**Volume per atom of NaAuO2 (Cmcm) as a function of strain along [010] under uniaxial stress**

The strain along [010] under uniaxial stress is sought at which NaAuO2 (Cmcm) has a volume per atom of 15.692 Å³, with a tolerance of 0.008 Å³. Calculations with AM05 in SIESTA decide the question. Only the settings 0, +1, +2 and +3 % can be computed.

The search begins at 0 %, where the value obtained is 15.523 Å³.
It is known that stretching a crystal usually gives it more volume. With the present value too low, the next run uses +2 % and gives 15.623 Å³.
A straight line through the two most recent runs puts the target at roughly +3.4 %. The next run uses +3 %, the closest possible setting, and yields 15.687 Å³.
The tolerance is met, and no further runs are needed. The search took three runs.